We want to find the biaxial strain in the (001) plane at which ZnS (zinc blende) has a mean nearest-neighbour distance of 2.3379 Å, give or take 0.0020 Å. To get there, we run r2SCAN in VASP 6.6.1. Keep in mind that the choices are -1.5, 0, +1.5 and +3 %. We can't do a run at any other setting.

We start at 0 % and get 2.3335 Å. So far the result is too low. The physics helps here: stretching a crystal usually moves its atoms apart. Following that, we pick +3 %, which comes out at 2.3529 Å. The results at 0 % and +3 % straddle the target, so we go to +1.5 %, between the two, and get 2.3428 Å. So the search ends without a match. The settings 0 % and +1.5 % sit next to each other and bracket 2.3379 Å, yet both miss the tolerance. The best we have is 0 % with 2.3335 Å, and interpolating linearly puts the target at roughly +0.7 %.